The share of Si replaced by C at which the volume per atom of Si (C2/m) comes to 6.2 Å³, within 0.7 Å³, is sought. Calculations were performed with Tersoff in LAMMPS 22 Jul 2025. No settings other than 0, 12.5, 50, 75 and 100 % were considered in the calculations.

The search is started at 75 %, where 8.9 Å³ is obtained. This is too high, and the direction cannot be told from one run, so a second run is made at 50 %, giving 11.1 Å³. The last step moved away from the target. A run at 100 %, on the other side, gives 6.1 Å³. This value lies within the tolerance, so the search was concluded after three runs. From an interpolation between the runs, exactly 6.2 Å³ is expected at about 99.1 %.